The biaxial strain in the (0001) plane at which Ge3Sn (P-3m1) reaches the wanted strain normal to the plane

To find the biaxial strain in the (0001) plane at which Ge3Sn (P-3m1) has a strain normal to the plane of -0.7 % (within 0.1 %), I did a series of GFN1-xTB runs with tblite 0.8.0. Bear in mind that the only settings available for runs are -1.6, -0.8, +0.8 and +1.6 %.

At -0.8 %, the starting point, the result was 0.7 %.

Because a crystal that is stretched in a plane usually gets thinner across it, a value that is too high tells you which side of the range to search. I therefore went to +0.8 % and got -0.7 %. That falls within the tolerance, so no further runs were needed.